### The share of Pt replaced by Pd at which CoNiPt2 (Cmmm) attains a given lattice parameter b

For CoNiPt2 (Cmmm), the aim is a lattice parameter b of 14.545 Å, within 0.020 Å, by adjusting the share of Pt replaced by Pd. Each run is calculated with EAM in LAMMPS 22 Jul 2025. No settings other than 0, 25, 50, 75 and 100 % were accessible to the calculations.

The initial run at 50 % yields 14.392 Å.

The value falls short of the target, and the way to go is not yet known. A run at 25 % gives 14.382 Å.

Since the last step went the wrong way, the search turns to 75 %, which gives 14.541 Å.

This is close enough to the target, and three runs suffice.